Looking through crystals that contain sulfur for a set density

Among 10 crystals that contain sulfur, we look for a density of 2.95 g/cm³, within 0.10 g/cm³. Calculations with MACE-MPA-0+D3(BJ) in MACE handle one candidate at a time.

Before any calculation, the mean atomic mass of every candidate is at hand:

| candidate | mean atomic mass (u) |
|---|---|
| In2SeS (P-3m1) | 85 |
| ZnGa2S4 (R3m) | 48 |
| Mg2Zn3HgS6 (P3m1) | 53 |
| Cs2Zn3SN2 (P6/mmm) | 65 |
| HfS2 (CdI2 type) | 81 |
| WSeS (P-6m2) | 98 |
| Ga2S5 (C2/m) | 43 |
| Hf2TiSe3S3 (Cm) | 82 |
| MoSeS (R3m) | 69 |
| Al2SeS (P3m1) | 41 |

Past calculations on crystals that contain sulfur point to a trend. A higher mean atomic mass mostly comes with a higher density. This guides the choice of candidates.

1. First up is Mg2Zn3HgS6, with a result of 4.11 g/cm³.
2. The result is too high. The next pick is Ga2S5, with a lower mean atomic mass of 43 u. It returns 3.30 g/cm³.
3. That is too high, so the next candidate should have a lower mean atomic mass. The choice is Al2SeS, whose mean atomic mass is 41 u. It gives 2.92 g/cm³.

This crystal matches 2.95 g/cm³ closely enough. The search is over.